**Adjusting pressure to reach a target band gap in CaS (rock salt)**

For CaS (rock salt), the pressure is sought at which the band gap equals 2.057 eV to within 0.008 eV. The calculations employ PBEsol and were run in Quantum ESPRESSO 7.5. The runs are restricted to 0, 1, 2, 3 and 4 GPa, and no other settings are available.

The initial run was made at 4 GPa and produced 1.999 eV.
The starting setting was the most extreme one available. Its value fell short of the target. Settings on the far side do not exist, so the search moved the other way. With 2 GPa, the value is 2.078 eV.
A straight line through the last two runs reaches the target at about 2.5 GPa. The nearest available setting is 3 GPa, which gave 2.038 eV.
The available settings do not permit a result within the tolerance. The results for 2 GPa and 3 GPa, which are adjacent, bracket the target of 2.057 eV without either falling inside the tolerance. The setting 3 GPa comes nearest, with 2.038 eV, and linear interpolation gives an estimate of about 2.5 GPa for the target.